For GaInO3 (R32), the biaxial strain in the (11-20) plane that brings the band gap to 1.427 eV within 0.004 eV was sought through calculations with optB88-vdW in CP2K. Before the present calculations, all structures had been relaxed using PBE. Only the values -1.5, -1, -0.5 and 0 % can be sampled in the calculations.

The first run, at 0 %, gave 1.345 eV. With the first run placed at the end of the range and its value found to be too low, the settings on one side were excluded. The calculation at -0.5 % followed and gave 1.381 eV. According to a straight line through the two latest results, the target lies at about -1.14 %. At -1 %, the nearest possible setting, 1.409 eV was obtained. A straight line through the last two runs reaches the target at about -1.32 %. The nearest available setting, -1.5 %, gave 1.429 eV. The target is thus reached at -1.5 %, with 1.429 eV.